# A search among crystals of space group Cc for a prescribed Debye temperature

The question addressed here is which of 9 crystals of space group Cc has a Debye temperature of 392.7 K, within 10.0 K. The Debye temperature is calculated with MACE-MPA-0+D3(BJ) in MACE 0.3.16, one candidate at a time. The following table gives the mean atomic mass of every candidate, which is known in advance.

```json
[
  {"candidate": "NbCuO3", "mean atomic mass (u)": 40.9},
  {"candidate": "BaBrClO6", "mean atomic mass (u)": 38.7},
  {"candidate": "MgZnSiGeO6", "mean atomic mass (u)": 28.6},
  {"candidate": "ZrSiN2O", "mean atomic mass (u)": 32.7},
  {"candidate": "In3SbP2", "mean atomic mass (u)": 88.0},
  {"candidate": "HfSiN2O", "mean atomic mass (u)": 50.1},
  {"candidate": "ZnSnAsP", "mean atomic mass (u)": 72.5},
  {"candidate": "TiGeN2O", "mean atomic mass (u)": 32.9},
  {"candidate": "GaP3O9", "mean atomic mass (u)": 23.6}
]
```

The choice is guided by earlier results for crystals of space group Cc, in which those with a higher mean atomic mass mostly have a lower Debye temperature.

1. The first candidate is MgZnSiGeO6, whose Debye temperature comes out as 475.9 K.
2. The result lies above the target. Moving to a higher mean atomic mass, the next candidate is NbCuO3, at 40.9 u, and it gives 386.1 K.

NbCuO3 meets the target with 386.1 K, after two runs.